At which share of Te replaced by Se does the transverse speed of sound of CdTe (zinc blende) reach 1.640 km/s, within 0.006 km/s? Calculations with PBE in VASP 6.6.1 can answer this. Runs were possible at a fixed set of settings only. These were 0, 25, 50, 75 and 100 %.

We start at 0 %. The result is 1.557 km/s. With 50 %, the value is 1.594 km/s. This setting comes next because the first run, at one end of the range, gave a value that was too low. Only one side was left to try. That step went the right way but not far enough. So we go on to 75 %. It gives 1.641 km/s. That meets the target of 1.640 km/s, so the search is over.